Using MACE-MPA-0 in MACE, we calculated the elastic constant C12 of one candidate at a time, looking among 11 crystals that contain magnesium for a value of 54.3 GPa within 4.0 GPa.

The formation energy of each candidate was already known from earlier calculations and is listed below.

| candidate | formation energy (eV/atom) |
|---|---|
| MgAg2C2O6 (R-3) | -1.4630 |
| MgHfAl2O6 (R3) | -3.2034 |
| CaMg4Mn (P-6m2) | 0.1963 |
| Mg3Zn2O5 (R-3m) | -2.2745 |
| Ca2Li2Mg2O5 (P-3m1) | -2.6267 |
| MgSiO3 (R-3) | -2.8580 |
| MgAlGaSe4 (R3m) | -0.7732 |
| Mg2TiSnO6 (R3) | -2.6463 |
| Mg2InAgS4 (I-42m) | -0.9308 |
| RbMg4As2P (P4/mmm) | -0.6218 |
| Mg4SiPbO8 (F-43m) | -2.4437 |

Earlier data on crystals that contain magnesium showed a higher formation energy mostly paired with a lower elastic constant C12. The next candidate was chosen with this in mind. The search started with MgAlGaSe4. Its elastic constant C12 was 31.3 GPa. The value lay below the target, so the search moved to a lower formation energy. For MgAg2C2O6, with -1.4630 eV/atom, the calculation gave 44.5 GPa. Treating the last two results as lying on a straight line suggested a formation energy of about -1.9751 eV/atom, so Mg3Zn2O5, with -2.2745 eV/atom, was calculated next, yielding 98.6 GPa. After three runs, the search was stopped. The results gathered and the guiding rule placed the formation energy of the wanted crystal between -2.2745 eV/atom and -1.4630 eV/atom, but no remaining candidate had a value there. Of the crystals computed, MgAg2C2O6 came closest, with 44.5 GPa.